A series of PBEsol calculations with VASP was used to identify the biaxial strain in the (001) plane at which the volume per atom of CdTe (zinc blende) comes to 34.43 Å³, within 0.02 Å³. Calculations are available only at the following settings: 0, +0.5, +1 and +1.5 %.

At 0 %, the calculation gives 34.22 Å³.

It is known that stretching a crystal usually gives it more volume. As the value so far was too low, the search moved to +1 %, where the result was 34.43 Å³.

This lies within the tolerance of the target value, and the search therefore stops here.